Here the goal is a band gap of 0.825 eV, to within 0.030 eV, and the candidates are 11 crystals that contain sulfur. Using PBE in SIESTA, we calculate them one at a time. The structures themselves were not relaxed in these calculations. That step had been done earlier with r2SCAN.

Here is the known mean atomic mass for each candidate:

```json
[
  {"candidate": "LiNbS3 (R3c)", "mean atomic mass (u)": 39.2},
  {"candidate": "Pb6SeS5 (C2/m)", "mean atomic mass (u)": 123.5},
  {"candidate": "ZnCdSeS (R3m)", "mean atomic mass (u)": 72.2},
  {"candidate": "MnGaS2I (P2/m)", "mean atomic mass (u)": 63.1},
  {"candidate": "Pb4TeSeS2 (I-4m2)", "mean atomic mass (u)": 137.4},
  {"candidate": "Ge4SnTe2S3 (I4mm)", "mean atomic mass (u)": 76.1},
  {"candidate": "Sn4TeSeS2 (I-4m2)", "mean atomic mass (u)": 93.2},
  {"candidate": "Hf2Sn2SeS7 (Cm)", "mean atomic mass (u)": 74.8},
  {"candidate": "Cd4TeSeS2 (I-4m2)", "mean atomic mass (u)": 90.0},
  {"candidate": "CuSbS2 (Pnma)", "mean atomic mass (u)": 62.4},
  {"candidate": "Hf2Si2SO7 (Cm)", "mean atomic mass (u)": 46.4}
]
```

Previous results give us a rule of thumb for crystals that contain sulfur. When their mean atomic mass is higher, their band gap is mostly smaller, and this guides the choice. The first candidate is Ge4SnTe2S3, with a band gap of 0.000 eV. Since the value falls short, we look for a lower mean atomic mass and choose Hf2Si2SO7, with 46.4 u. Its result is 3.362 eV. A linear estimate from the last two results points to a mean atomic mass near 68.8 u. Of those still untested, ZnCdSeS is closest at 72.2 u, and it comes out at 0.748 eV. That falls short of the target, which points to a lower mean atomic mass. The choice is MnGaS2I, with a mean atomic mass of 63.1 u, and it comes out at 0.340 eV. Contrary to the rule of thumb, MnGaS2I takes us further from the target. The mean atomic mass is clearly not the whole story, but the search continues. Since the value falls short, we look for a lower mean atomic mass and choose CuSbS2, with 62.4 u. Its result is 0.819 eV. That matches the target of 0.825 eV, so this crystal is the one the search was after.